Screening sheets that contain bromine by minimum direct gap

Among 9 sheets that contain bromine, we look for one with a minimum direct gap of 2.050 eV, within 0.050 eV. The minimum direct gap is calculated for one candidate at a time with rVV10 in the unnamed code. The table below gives the mean nearest-neighbour distance for each candidate, taken from earlier calculations.

| candidate | form | mean nearest-neighbour distance (Å) |
|---|---|---|
| GePbI2Br2 | 2 layers | 2.9873 |
| In2Bi2As3Br3 | single layer | 2.7650 |
| GeSnI2Br2 | 2 layers | 2.9738 |
| Al2Bi2As3Br3 | single layer | 2.5342 |
| NbBr2O | 2 layers | 2.2576 |
| MoTe4Br | single layer | 2.8184 |
| InBiI2Br4 | 3 layers | 2.8338 |
| PbBr2 | single layer | 3.0826 |
| Ga2Bi2As3Br3 | single layer | 2.5862 |

Earlier results for sheets that contain bromine show that those with a larger mean nearest-neighbour distance mostly have a larger minimum direct gap as well. This trend guides the choice among the candidates.

The first candidate is In2Bi2As3Br3, whose minimum direct gap comes out at 0.611 eV. The last result lies below the target, which calls for a larger mean nearest-neighbour distance. The candidate PbBr2, at 3.0826 Å, yields 3.031 eV. A linear estimate from the two latest results suggests a mean nearest-neighbour distance of roughly 2.9539 Å. Among those not yet tried, GeSnI2Br2 is nearest, with 2.9738 Å. Its result is 1.860 eV. Joining the last two results with a straight line points to a mean nearest-neighbour distance near 2.9915 Å. The closest remaining candidate is GePbI2Br2, at 2.9873 Å, which yields 2.076 eV. This is close enough to the target of 2.050 eV, so this crystal is the one the search was looking for, found after four runs.